**Determination of the biaxial strain in the (0001) plane at which Ta2Co9Mo (R3m) attains a specified density**

Calculations with MACE-MPA-0 in MACE are carried out at several values of the biaxial strain in the (0001) plane until the density of Ta2Co9Mo (R3m) lies within 0.02 g/cm³ of 11.18 g/cm³. Runs can be performed only at -1.6, -0.8, 0, +0.8 and +1.6 %.

The first calculation, at -1.6 %, yields 11.68 g/cm³.
The value so far is too high. Since stretching a crystal usually lowers its density, the next setting is 0 %, which gives 11.43 g/cm³.
Linear estimation from the last two runs suggests +1.60 %. Taking the nearest available setting, +1.6 %, one obtains 11.19 g/cm³.
This falls within the tolerance of the target, so the search ends.